Choosing the strain along [0001] under uniaxial stress for a set density in NaAlPt3 (P6/mmm)

Wanted is the strain along [0001] under uniaxial stress at which the density of NaAlPt3 (P6/mmm) comes to 12.671 g/cm³, give or take 0.010 g/cm³. The answer comes from calculations with PET-OMAD-S in UPET 0.3.1. Results can be obtained at -2, -1, 0, +1 and +2 % only.

The first run is at 0 % and gives 12.553 g/cm³.

So far the value is too low. It is known that stretching a crystal usually lowers its density. This points to -1 % as the next setting. The result is 12.613 g/cm³.

A straight line through the last two runs reaches the target near -2.0 %. The nearest available setting is -2 %, which gives 12.666 g/cm³.

This is within the tolerance. The search ends.